## Finding the biaxial strain in the (0001) plane at which AlAgSeS (R3m) reaches a target band gap

The question is at which biaxial strain in the (0001) plane the band gap of AlAgSeS (R3m) reaches 0.703 eV, within 0.030 eV. This can be answered with calculations using HSEsol in the unnamed code. Before these calculations, the structures had been relaxed with a different method, PBE. The set of settings is fixed at -3, -1.5, 0, +1.5 and +3 %, and runs outside that set are not possible.

A first run at −1.5 % comes out at 0.524 eV. Since the result is too low and a single run cannot tell the direction, I checked −3 % as well. The result there is 0.700 eV. This is within tolerance. The answer is −3 %, with 0.700 eV against the target of 0.703 eV, found in two runs.